We want to find the volume per atom that brings the pressure of W (diamond) to 23.3 GPa, give or take 2.0 GPa, using LDA in the unnamed plane-wave code. Runs can be done at 20.501, 22.365, 23.296, 24.228, 25.161 and 26.092 Å³, but not at any setting in between or beyond.

A first calculation at 25.161 Å³ yields -9.0 GPa.

So far the value is too low. Since a smaller volume means a higher pressure, the next setting to try is 24.228 Å³, which gives -4.9 GPa.

The last step went the right way but not far enough, so the next run is at 23.296 Å³, further on. It gives 0.0 GPa.

Drawing a straight line through the last two points puts the target near 18.86 Å³, so we run at 20.501 Å³, the closest setting available, and get 22.2 GPa.

That falls close enough to 23.3 GPa, and the search is done.